Pressure as a handle on the isotopically pure lattice thermal conductivity at 300 K of TiNiGe (half-Heusler)

Here's the question: at which pressure does the isotopically pure lattice thermal conductivity at 300 K of TiNiGe (half-Heusler) reach 25.8 W/(m K), to within 0.5 W/(m K)? We answer it with PET-OMat-S calculations in UPET. Our options for the calculation are 0, 3, 6 and 12 GPa. Any answer has to be one of these.

The first run, at 12 GPa, gives 30.8 W/(m K). Look at where we started: an end of the range, and the value was already too high. Only one direction is left, so we go to 3 GPa, which gives 23.5 W/(m K). A linear estimate from the last two runs points to about 5.8 GPa. Taking the nearest available setting, 6 GPa, we get 25.7 W/(m K). That is within the tolerance, so we stop.